**Among films that contain gallium: a crystal with a specified ionisation energy**

Calculations with r2SCAN+rVV10 in the unnamed code are run on one candidate at a time to find which of 8 films that contain gallium has an ionisation energy of 5.7 eV, within 0.1 eV.

Below is the band gap of each candidate, taken from earlier calculations.

| candidate | crystal structure | film | band gap (eV) |
|---|---|---|---|
| SrAlGaSe4(101) | P4/nbm | 9.6 Å | 2.39 |
| GaAg2BS4(100) | I-4 | 11.0 Å | 1.44 |
| TaGaO4(010) | P2/c | 11.2 Å | 3.71 |
| GaP(110) | zinc blende | 7.8 Å | 1.46 |
| InGaZnO4(11-20) | R3m | 6.7 Å | 2.10 |
| Ga3As2P(100) | I-4m2 | 8.0 Å | 1.27 |
| AlGaIn3P5(010) | Cm | 8.1 Å | 1.57 |
| AlGa3PN3(010) | Cm | 8.3 Å | 1.61 |

Among films that contain gallium, a larger band gap has mostly gone with a higher ionisation energy in earlier results. The choice follows this.

Candidate one is TaGaO4(010): 7.9 eV.

Above target. Next is AlGaIn3P5(010), whose band gap is smaller, at 1.57 eV. It returns 5.6 eV.

The search ends with this crystal, which meets the target after two runs.